The aim is to find the biaxial strain in the (010) plane at which the volume per atom of SiGeO4 (C2) reaches 16.95 Å³, within 0.06 Å³. This is determined by calculations with MACE-MPA-0 in MACE. The admissible settings for a run are limited to 0, +1, +2 and +3 %.

Starting at 0 %, the calculation gives 16.49 Å³. At this stage the result was too low. It is known that stretching a crystal usually gives it more volume. Accordingly, the search moved to +2 %, where the calculated value was 17.12 Å³.

A linear estimate from the last two runs places the target near +1.5 %. The closest available setting is +1 %, which gives 16.80 Å³. For +1 % the result was 16.80 Å³, the closest obtained to the target of 16.95 Å³. It nevertheless lies outside the tolerance, as does the result for the other neighbouring setting, and no setting between +1 % and +2 % is available. Linear interpolation between them gives about +1.5 %.